We search among 10 crystals that contain tin for one with a maximum atomic spin moment of 3.0 μB within 0.2 μB, computing one candidate at a time with PBE+U in VASP 6.6.1. Before the search starts, we list the volume per atom of each candidate from earlier calculations.

| candidate | structure | volume per atom (Å³) |
|---|---|---|
| CsCrSn3O8 | Cm | 14.1 |
| NaCrSnO4 | Imma | 12.8 |
| Eu6Al22Sn | Fm-3m | 21.9 |
| K10EuSn12 | I-43m | 39.3 |
| EuFe4Sn2 | Pnnm | 18.5 |
| Mn6SnO8 | Immm | 15.4 |
| MnSnF4 | C2/c | 17.9 |
| MnZnSnO4 | Pnma | 13.1 |
| LiNiSnO4 | Imma | 11.4 |
| NaMnSn3O8 | Cm | 13.8 |

The choice follows a trend seen in earlier results for crystals that contain tin. Those with a larger volume per atom mostly also have a larger maximum atomic spin moment.

1. We start with LiNiSnO4. The calculation gives 1.3 μB.
2. To raise the result, we pick EuFe4Sn2, whose volume per atom is larger at 18.5 Å³. The calculation gives 6.8 μB.
3. A straight line through the two latest results points to a volume per atom near 13.6 Å³. Of the candidates left, NaMnSn3O8 (13.8 Å³) fits best. It gives 3.9 μB.
4. The last two results define a line that meets the target at a volume per atom of roughly 12.3 Å³. We choose NaCrSnO4, with 12.8 Å³, and get 3.0 μB.

The result lies within the tolerance. We take this crystal as the answer and end the search.